Finding the pressure that gives CsLuC2O6 (C2/c) the wanted band gap

Goal: the pressure that brings the band gap of CsLuC2O6 (C2/c) to 4.56 eV, within 0.01 eV. Each run is a calculation with PBE+D3(BJ) in CP2K 2026.2. Runs are possible only at the following settings: 0, 5, 10 and 20 GPa.

The first run, at 10 GPa, gives 4.63 eV.

That is higher than wanted. A second run at 20 GPa, to find the direction, gives 4.64 eV.

The last step went the wrong way, so the next run is at 5 GPa, on the other side. It gives 4.56 eV.

This meets the target of 4.56 eV within the tolerance, which ends the search.

The runs described so far are listed below in the order in which they were done.

<table>
<tr><th>pressure (GPa)</th><th>band gap (eV)</th></tr>
<tr><td>10</td><td>4.63</td></tr>
<tr><td>20</td><td>4.64</td></tr>
<tr><td>5</td><td>4.56</td></tr>
</table>